Setting the in-plane stress of Al3SbAs2 (P3m1) through the biaxial strain in the (0001) plane

For Al3SbAs2 (P3m1), an in-plane stress of -0.8 GPa is wanted, within 0.2 GPa. The biaxial strain in the (0001) plane that gives it is found from r2SCAN calculations in VASP 6.6.1. Calculations can be carried out at -1, -0.5, +0.5 and +1 %, and at no other settings.

The search is started at +1 %. The result is 1.5 GPa. +0.5 % is chosen next. The reason is that the current value is too high and more stretching needs more tensile stress. The run at +0.5 % gives 0.8 GPa. The last two runs are joined by a straight line. It meets the target at about -0.64 %. At -0.5 %, the nearest setting, -0.8 GPa is found. The target of -0.8 GPa is therefore reached within the tolerance. The search stops here.